Locating the shear strain between [001] and [100] at which Al2Ni (I4/mmm) attains a required Fermi velocity

To identify the shear strain between [001] and [100] giving a Fermi velocity of 7.77 ×10⁵ m/s (tolerance 0.02 ×10⁵ m/s) for Al2Ni (I4/mmm), we performed PBEsol calculations in VASP at several settings. Runs are available at 0, +2.25, +4.5 and +6.75 % and at no other settings.

A calculation at +6.75 % gives a value of 7.45 ×10⁵ m/s. Since the first run was made at an extreme setting and the value obtained was too low, the remaining settings all lie on one side. Of these, +2.25 % is the next, and it gives 7.92 ×10⁵ m/s. From the last two runs, a linear estimate puts the target at approximately +3.7 %. At +4.5 %, the closest available setting, the value is 7.77 ×10⁵ m/s. This lies within the tolerance, and the search ends here.

The following table gives every run mentioned above, in the sequence in which the runs were carried out.

```
strain (%)  mean Fermi velocity (×10⁵ m/s)
6.75                                  7.45
2.25                                  7.92
4.5                                   7.77
```